This exercise looks for an electron affinity of 1.13 eV, within 0.10 eV, among 8 films that contain fluorine. Candidates are run one after the other with PBE0@PBE in GPAW 26.7.0. These calculations start from structures relaxed with r2SCAN.

For each candidate the band gap is already known from previous calculations, as shown below.

<table>
<tr><th>candidate</th><th>crystal structure</th><th>film</th><th>band gap (eV)</th></tr>
<tr><td>SrBrF(100)</td><td>P4/nmm</td><td>6.3 Å</td><td>5.514</td></tr>
<tr><td>Cs2PtF6(110)</td><td>Fm-3m</td><td>12.7 Å</td><td>5.384</td></tr>
<tr><td>Cs3AlF6(110)</td><td>Fm-3m</td><td>13.0 Å</td><td>7.666</td></tr>
<tr><td>BeF2(0001)</td><td>P3_121</td><td>12.2 Å</td><td>10.187</td></tr>
<tr><td>BaClF(100)</td><td>P4/nmm</td><td>6.5 Å</td><td>6.466</td></tr>
<tr><td>KHF2(100)</td><td>I4/mcm</td><td>8.4 Å</td><td>9.672</td></tr>
<tr><td>BaCdAsF(100)</td><td>P4/nmm</td><td>6.6 Å</td><td>1.966</td></tr>
<tr><td>ZnF2(110)</td><td>rutile</td><td>13.6 Å</td><td>6.452</td></tr>
</table>

For films that contain fluorine, earlier results link a larger band gap to a smaller electron affinity in most cases. The choice of candidates follows this rule.

The first candidate is KHF2(100). Its electron affinity comes out as 0.72 eV. This is too low, so the next candidate has a smaller band gap: Cs3AlF6(110), with 7.666 eV. It gives 0.92 eV. The last two results, joined by a straight line, point to a band gap near 5.560 eV. Running SrBrF(100), whose band gap of 5.514 eV is the nearest among those left, gives 1.16 eV. This is the crystal the search was looking for.